Which of 11 crystals that contain lanthanum has a formation energy of -1.720 eV/atom, within 0.100 eV/atom? To find out, the formation energy is calculated with PBE in VASP for one candidate at a time.

The table below lists the volume per atom of each candidate, as known from earlier calculations.

| candidate | structure | volume per atom (Å³) |
|---|---|---|
| LaAuSn | P6_3mc | 26.5 |
| LaYNi2S6 | P4/mmm | 18.4 |
| Ca3LaSi8 | P-4m2 | 21.1 |
| LaLu2FeO6 | Amm2 | 13.5 |
| LaAuO2 | P-6m2 | 18.7 |
| LaPd3Se4 | Pm-3n | 22.6 |
| La2MnSi2 | Pbam | 23.5 |
| Ba2LaNi3O7 | Pmmm | 13.8 |
| La2YAlO6 | P4/mmm | 13.6 |
| LaFeBi | Pnma | 25.0 |
| Ba2La2CuO6 | I4/mmm | 17.4 |

To guide the choice, we rely on earlier results for crystals that contain lanthanum: in these, a larger volume per atom is mostly found together with a higher formation energy. Starting with LaAuSn, we obtain a formation energy of -0.879 eV/atom. We are above the target, so a crystal with a smaller volume per atom comes next. For LaPd3Se4, with 22.6 Å³, the value is -0.861 eV/atom. Contrary to the rule of thumb, LaPd3Se4 takes us further from the target. The volume per atom evidently does not decide the matter alone, and we continue. Since the value is too high, we choose LaAuO2, which has a smaller volume per atom of 18.7 Å³. The calculation yields -1.747 eV/atom. Since the result falls within the tolerance, the search ends with this crystal.